## Screening crystals that contain caesium for a target band gap

The 12 crystals that contain caesium are searched for a band gap of 1.7 eV, within 0.2 eV, by calculating one candidate at a time with PBEsol in GPAW. For each candidate, the formation energy from earlier calculations is as follows.

\begin{tabular}{lrr}
\hline
candidate & structure & formation energy (eV/atom) \\
\hline
CsCl & CsCl type & -2.0148 \\
CsSrBr3 & Pnma & -2.1650 \\
Cs4Sn3PbBr12 & Im-3m & -1.3761 \\
CsKPtF6 & F-43m & -2.1592 \\
Cs2SnPbI6 & P4/m & -1.1675 \\
Cs2TiInH6 & Fm-3m & -0.0245 \\
CsNaF2 & P4/mmm & -2.4531 \\
CsKAgBiBr6 & F-43m & -1.2159 \\
CsI & rock salt & -1.7184 \\
CsRbCu2S4 & Amm2 & -0.5796 \\
Cs2CuBiCl6 & P4/mmm & -1.3044 \\
Cs2AuBiI6 & P4/mmm & -0.9552 \\
\hline
\end{tabular}

Earlier results for crystals that contain caesium show that a higher formation energy mostly goes with a smaller band gap. This guides the choice among the candidates.

Cs2CuBiCl6 comes first and gives 0.0 eV. This is too low, so a crystal with a lower formation energy comes next: CsCl, with −2.0148 eV/atom. It gives 5.2 eV. A straight line through the last two results puts the target at a formation energy of about −1.5366 eV/atom. Of those left, Cs4Sn3PbBr12 comes nearest (−1.3761 eV/atom) and gives 0.5 eV. A linear estimate from the last two results places the target near a formation energy of −1.5392 eV/atom. The closest remaining candidate is CsI, at −1.7184 eV/atom, giving 3.9 eV. Formation energy of the wanted crystal, as inferred from the results and the search rule: between −1.7184 eV/atom and −1.3761 eV/atom. No untried candidate lies in this range, so the search stops here. The closest value, 0.5 eV, belongs to Cs4Sn3PbBr12.